Matching a wanted minimum optical phonon frequency within crystals of space group P3m1

The task is to find, among 12 crystals of space group P3m1, a crystal whose minimum optical phonon frequency is 52 cm⁻¹ within 6 cm⁻¹. Calculations with PBEsol+D3(BJ) in SIESTA 5.4.2 treat one candidate after another. Earlier calculations give the mean nearest-neighbour distance of each candidate:

| candidate | mean nearest-neighbour distance (Å) |
|---|---|
| MgSnN2 | 2.0503 |
| Zn3HgTe2Se2 | 2.5490 |
| MgZnSe2 | 2.4754 |
| GaInP2 | 2.4021 |
| AlIn5P6 | 2.4884 |
| GaInAs2 | 2.4964 |
| ZnHgAsI | 2.5834 |
| MgGeN2 | 1.8815 |
| CdHgSeS | 2.5574 |
| Hg2SeS | 2.5601 |
| BaAlSiH | 2.1326 |
| GaInSb2 | 2.6828 |

Among crystals of space group P3m1, a larger mean nearest-neighbour distance has mostly gone with a lower minimum optical phonon frequency in earlier results, and the search uses this. For GaInAs2, calculated first, the result is 41 cm⁻¹. This is too low, so a crystal with a smaller mean nearest-neighbour distance is next: MgZnSe2, with 2.4754 Å. It gives 49 cm⁻¹. Its value matches the target of 52 cm⁻¹ within the tolerance, so this is the crystal the search looked for.